One at a time, 12 crystals of two elements are calculated with PBE0 in the unnamed code until one reaches a minimum direct gap of 5.8 eV, within 0.2 eV. The crystal structures were relaxed beforehand with PBEsol. Known mean atomic masses of the candidates:

\begin{tabular}{lr}
\hline
candidate & mean atomic mass (u) \\
\hline
La2O3 (Ia-3) & 65.16 \\
MgF2 (fluorite) & 20.77 \\
GeO2 (rutile) & 34.88 \\
WO3 (P4/ncc) & 57.96 \\
MgO (P6\_3/mmc) & 20.15 \\
ZnS (NiAs type) & 48.72 \\
WSe3 (P4/ncc) & 105.19 \\
WS3 (P4/ncc) & 70.00 \\
Sb2O3 (P-3m1) & 58.30 \\
Cu2Se (Pn-3m) & 68.69 \\
MgO (rock salt) & 20.15 \\
Si2Sn (I4\_1/amd) & 58.29 \\
\hline
\end{tabular}

The choice draws on earlier results for crystals of two elements: there, a higher mean atomic mass usually comes with a smaller minimum direct gap.

Candidate one is Si2Sn, at 1.3 eV. This is too low, so the next candidate has a lower mean atomic mass: MgO (P6_3/mmc), at 20.15 u. It gives 5.7 eV. The search ends here. This crystal meets the target of 5.8 eV.